### Si (diamond): share of Si replaced by Ge required for a given Debye temperature

The share of Si replaced by Ge is sought at which Si (diamond) has a Debye temperature of 352.37 K (tolerance 10.00 K). Runs are done with PBEsol in GPAW. Runs can only be made at the following settings: 0, 25, 50, 87.5 and 100 %.

At 50 %, the first calculation yields 450.55 K. Too high. With one point the trend is unknown, so 0 % is tried next, giving 623.23 K. Fitting a straight line to the last two results puts the target near 78 %. A run at 87.5 %, the nearest available setting, yields 372.66 K. A straight line through the two latest points meets the target near 95 %, so 100 % is chosen. Result: 348.87 K. This is within tolerance of the target, and the search ends.